## Finding the right share of Li replaced by Na for the mean nearest-neighbour distance of LiGe2N3 (Cmc2_1)

To find the share of Li replaced by Na at which LiGe2N3 (Cmc2_1) has a mean nearest-neighbour distance of 1.896 Å (within 0.002 Å), I did a series of PET-OMat-S runs with UPET 0.3.1. The calculations can only be run at 0, 25, 50, 75 and 100 %.

Starting at 25 %, I obtained 1.890 Å. Since the result is below the target and one run says nothing about the direction, I ran a second calculation at 75 %, which came to 1.917 Å.

As the target is bracketed by the runs at 25 % and 75 %, I chose a point in between, 50 %, which gave 1.899 Å. So the search ends without a match. The target, 1.896 Å, falls between the results for the neighbouring settings 25 % and 50 %, and neither is within the tolerance. The closest result is 1.899 Å, for 50 %. On a straight line between the two, the target would be met at about 42 %.